At which strain along [001] under uniaxial stress does the volume per atom of Al2Ga2SnO8 (C2/m) come to 11.461 Å³, within 0.005 Å³? The question is addressed by calculations with PBE, carried out in VASP 6.6.1. Calculations are available only at 0, +1, +2 and +3 %, so the question can be answered only for these settings.

The search begins at 0 %, where the result is 11.356 Å³. Given that stretching a crystal usually gives it more volume, and that the present value is too low, the setting +2 % follows. Its result is 11.427 Å³.

According to a linear estimate from the last two runs, the target lies at about +3.0 %. A run at the nearest available setting, +3 %, gives 11.460 Å³. Since the target of 11.461 Å³ is met within the tolerance, the search stops here.